We searched for the strain along [0001] under uniaxial stress that brought the volume per atom of InAs (wurtzite) to 28.06 Å³, to within 0.02 Å³, using PBEsol calculations in GPAW. Only a fixed set of settings was available for the simulations: 0, +1, +2 and +3 %.

The initial run was made at +1 % and gave 28.21 Å³.

With the current value too high, the search drew on a basic fact: stretching a crystal usually gives it more volume. Following it, the next run was made at 0 % and gave 28.06 Å³. This result fell within the tolerance, so no further runs were needed. In all, the search took two runs.